Among 14 crystals that contain titanium, we search for one with a density of states near the Fermi level of 1.676 states/eV per atom within 0.030 states/eV per atom. Candidates are computed one by one using LDA in GPAW.

For each candidate, the mean nearest-neighbour distance from earlier calculations is shown below.

\begin{tabular}{lrr}
\hline
candidate & structure & mean nearest-neighbour distance (Å) \\
\hline
TiAlCu2 & Heusler & 2.554 \\
TiTaPb2O6 & P4/mmm & 2.114 \\
Ti2AlRu & P4/mmm & 2.636 \\
TiW2N3 & P-6m2 & 2.128 \\
Ti3InC & Pm-3m & 2.252 \\
TiVWC & P6\_3mc & 2.248 \\
ZrTi3Si4 & Pmm2 & 2.583 \\
TiMo3N4 & P-3m1 & 2.123 \\
TiTaW2 & Pmmm & 2.717 \\
TiSi2 & Fddd & 2.508 \\
TiO & C2/m & 2.004 \\
Ba2TiSbS6 & P-3m1 & 2.624 \\
HfTiSi2 & Pmmm & 2.659 \\
TiTa & Cmmm & 2.775 \\
\hline
\end{tabular}

Among crystals that contain titanium, a larger mean nearest-neighbour distance has mostly gone with a higher density of states near the Fermi level in earlier results. The choice of candidates follows this trend. First in line is TiTaW2, with a density of states near the Fermi level of 1.153 states/eV per atom. Since the value is too low, TiTa is tried next, having a larger mean nearest-neighbour distance of 2.775 Å. It yields 1.685 states/eV per atom. This identifies the crystal sought, which concludes the search.